Among 9 crystals of three elements, one with a transverse speed of sound of 3.5 km/s, within 0.1 km/s, is sought. Calculations with PBEsol in VASP are run one candidate at a time. The table below gives the mean atomic mass of each candidate, which is already known.

\begin{tabular}{lrr}
\hline
candidate & structure & mean atomic mass (u) \\
\hline
SrGa3Pt & I4mm & 98.4 \\
NbPdSi & P-62m & 75.8 \\
NaPbO2 & P4/mmm & 65.5 \\
SrZrO3 & Pnma & 45.4 \\
AlInO3 & cubic perovskite & 38.0 \\
CdTeO4 & Pmn2\_1 & 50.7 \\
Mg2AuAs & Heusler & 80.1 \\
Si4GeC5 & I-4 & 24.5 \\
TiAl4Mo & Amm2 & 42.0 \\
\hline
\end{tabular}

We choose candidates using a trend in earlier results for crystals of three elements. In these, the transverse speed of sound is mostly lower when the mean atomic mass is higher.

First, SrGa3Pt is calculated. The result is 2.0 km/s.

This is too low, so the next candidate has a lower mean atomic mass: NbPdSi, with 75.8 u. It gives 3.5 km/s.

This crystal meets the target. The search took two runs.